The task is to find which of 9 crystals that contain tellurium has a quasiparticle mass enhancement of 1.07, to within 0.01. The quasiparticle mass enhancement is calculated for one candidate at a time with PBEsol+DMFT in w2dynamics 1.1.5 on the bands of Quantum ESPRESSO 7.5. The crystal structures were relaxed beforehand with r2SCAN+D3(BJ). The calculations assume a paramagnet at 600 K. For each candidate, the maximum lasting d-shell moment from previous calculations is tabulated below.

```
candidate	structure	max. lasting moment of a d shell (μB)
NbTe2	Pa-3	1.28
TiTeSe	P2_1/m	0.09
ZrTiTe4	P2/m	0.13
Ti4Te5S3	Cm	0.12
PdTe2	CdI2 type	0.03
TiPtTe4	P2/m	0.28
NbTe2	R3m	0.30
HfNb2Te6	P-31m	0.25
TiTe2	P6_3/mmc	0.11
```

In crystals that contain tellurium, earlier calculations show the quasiparticle mass enhancement tending to be larger when the maximum lasting d-shell moment is larger. Candidates are chosen with this in mind.

First candidate: TiTe2, giving a quasiparticle mass enhancement of 1.13. Being too high, this points towards a smaller maximum lasting d-shell moment. The candidate PdTe2, with a maximum lasting d-shell moment of 0.03 μB, gives 1.02. The last two results, joined by a straight line, point to a maximum lasting d-shell moment of about 0.07 μB. TiTeSe, with 0.09 μB, is the closest remaining candidate and gives 1.13. Search closed after three runs. On the results to date and the rule used to guide the search, the required crystal should have a maximum lasting d-shell moment between 0.03 μB and 0.09 μB. None of the candidates not yet tried falls within that range. The nearest result was that of PdTe2, at 1.02.